### Determination of the biaxial strain in the (0001) plane required for a target volume per atom in ZrVN2 (P3m1)

For ZrVN2 (P3m1), the biaxial strain in the (0001) plane required to bring the volume per atom to 10.418 Å³, within 0.020 Å³, was established by a series of MACE-MPA-0 calculations with MACE. Only the settings -1, 0, +1 and +2 % could be sampled in the calculations.

At −1 %, a value of 10.374 Å³ was obtained.

The value obtained so far was too low. Since stretching a crystal usually gives it more volume, the search moved to 0 %, which gave 10.483 Å³.

The search ends without a suitable setting. The target of 10.418 Å³ lies between the results for the neighbouring settings −1 % and 0 %, but neither of them is within the tolerance. The closest result, 10.374 Å³, is obtained with −1 %. Linear interpolation between the two results places the target at approximately −0.6 %.